The aim is to find, among 11 crystals that contain tellurium, one whose mean nearest-neighbour distance is 2.986 Å to within 0.030 Å. Each candidate is calculated in turn with r2SCAN, using GPAW 26.7.0. The table below lists the mean atomic mass of each candidate, which is already known.

| candidate | mean atomic mass (u) |
|---|---|
| Zn4TeS3 (Amm2) | 61 |
| CdCu2SnTeSe3 (Ama2) | 90 |
| TaNbTe8 (P422) | 129 |
| BaCaMgTeO6 (F-43m) | 43 |
| TlBiTe2 (R-3m) | 167 |
| RbInTe2 (I4/mcm) | 114 |
| In2CdTe4 (I-4) | 122 |
| Ge2SnTe3 (P4/mmm) | 108 |
| MgTe (NiAs type) | 76 |
| Mg3ZnTeSe2S (Amm2) | 57 |
| SnTe (CsCl type) | 123 |

To pick the next candidate, it helps that in earlier results for crystals that contain tellurium, those with a higher mean atomic mass mostly had a larger mean nearest-neighbour distance.

Our first calculation is for SnTe and gives 3.355 Å. Being too high, this points towards a lower mean atomic mass. The candidate CdCu2SnTeSe3, with a mean atomic mass of 90 u, gives 2.496 Å. A linear estimate based on the last two results gives a mean atomic mass of roughly 109 u. Among those left, Ge2SnTe3 is closest at 108 u. Its result is 3.003 Å. So this is the one, and no further candidates need checking.